Which of these 9 crystals of space group Pmm2 that contain bromine has a formation energy of -0.647 eV/atom, to within 0.050 eV/atom? To find out, we calculate the formation energy for one candidate at a time, using PBE+D3(BJ) in GPAW 26.7.0. To guide the search, we can use the mean atomic mass, which is known for all candidates. Here it is:

```
candidate  mean atomic mass (u)
ZrTiBr2N2                 54.49
In2BrClO2                 62.83
VBiAs2Br2                 94.93
SrPbAsBr                 112.41
Zr2BrN2Cl                 54.30
ZrMoPBr                   74.51
LaVBr2N2                  62.95
Ti2BrN2Cl                 39.85
Ti2BrN2F                  37.11
```

Earlier results for crystals of space group Pmm2 that contain bromine show that those with a higher mean atomic mass mostly have a higher formation energy as well. We can use this to guide our choice among the candidates.

The first candidate is VBiAs2Br2. Its formation energy comes out as -0.315 eV/atom.

To bring the value down, a crystal with a lower mean atomic mass is needed. ZrMoPBr, with a mean atomic mass of 74.51 u, gives -0.656 eV/atom.

We can stop here: this crystal meets the target of -0.647 eV/atom.